### Finding the biaxial strain in the (110) plane that sets the mean nearest-neighbour distance of ZrHfSi2O8 (I-4m2)

Worked exercise: using PET-OMat-S in UPET, determine the biaxial strain in the (110) plane for which the mean nearest-neighbour distance of ZrHfSi2O8 (I-4m2) equals 1.7198 Å to within 0.0004 Å. It should be borne in mind that the computations are limited to -1, -0.5, 0, +0.5 and +1 %.

Starting at 0 %, the result is 1.7225 Å.

Our value is too high at this stage. Since stretching a crystal usually moves its atoms apart, the next setting to try is -1 %, and it gives 1.7186 Å.

A linear estimate from the last two runs puts the target at roughly -0.69 %. The nearest setting we can use is -0.5 %, and there the result is 1.7205 Å.

Between -1 % and -0.5 % there are no further settings, and although their results straddle 1.7198 Å, neither is close enough. We report -0.5 % as the closest, at 1.7205 Å. Drawing a straight line between the two results, the target would be met at about -0.68 %.

Collecting the runs together in the order in which they were made gives the following table.

\begin{tabular}{lr}
\hline
strain (\%) & mean nearest-neighbour distance (Å) \\
\hline
0 & 1.7225 \\
-1 & 1.7186 \\
-0.5 & 1.7205 \\
\hline
\end{tabular}